Here we search 9 crystals of space group P6_3/mmc for one with an elastic constant C11 of 280.06 GPa, accepting a deviation of 20.00 GPa. The calculations, made one candidate at a time, use MACE-MPA-0 in MACE. Earlier calculations have already given the volume per atom of every candidate. These values are collected in the following table.

```
candidate  volume per atom (Å³)
MgCu2Si                  14.358
SrLiSn                   28.955
Cr2AlGe                  13.747
Lu2In3Co                 21.574
Ta2Al3C4                 11.265
YAlFe3Si                 14.685
Zr2SeC                   16.637
WB2                       9.310
BaZrTe3                  34.347
```

It helps to know a trend seen in earlier results for crystals of space group P6_3/mmc: a larger volume per atom usually comes with a lower elastic constant C11. We rely on this trend when picking candidates.

Our starting candidate is Ta2Al3C4, whose elastic constant C11 is found to be 455.33 GPa.

Because this is too high, the next run is for Zr2SeC, a crystal with a larger volume per atom (16.637 Å³). It yields 271.07 GPa.

Since the value lies within the tolerance, this is the crystal we set out to find. In total the search required two runs.